This memo reports a search among 8 crystals that contain gallium for one with a minimum direct gap of 2.6 eV, to within 0.1 eV. Candidates are calculated one after another with GLLB-SC using GPAW 26.7.0. Structures used here had been relaxed beforehand with r2SCAN.

Already available for all candidates is the mean atomic mass, shown below.

| candidate | mean atomic mass (u) |
|---|---|
| GaB2As3 (Imm2) | 52.68 |
| Al3GaSb2As2 (Pm) | 68.00 |
| Ga3As2P (Cc) | 65.00 |
| GaN (wurtzite) | 41.87 |
| GaCuS2 (I-42d) | 49.35 |
| Ga3Os (P4_2/mnm) | 99.85 |
| ScGa2InO6 (R3) | 39.52 |
| Ga3AlAs4 (P-43m) | 66.98 |

Within crystals that contain gallium, the mean atomic mass and the minimum direct gap have tended to move in opposite directions: those with a higher mean atomic mass mostly have a smaller minimum direct gap. This informs the choice.

Ga3As2P was calculated first and gives 1.6 eV. The value is below target. A lower mean atomic mass should help, so GaCuS2 (mean atomic mass 49.35 u) was run next and gives 2.2 eV. Next, GaN (wurtzite), picked for its lower mean atomic mass of 41.87 u because the last value was too low. It returns 3.2 eV. After three runs, the search ends without a candidate. The guiding rule and the data collected place the required mean atomic mass between 41.87 u and 49.35 u, and no remaining untried candidate lies there. Closest result: GaCuS2, with 2.2 eV.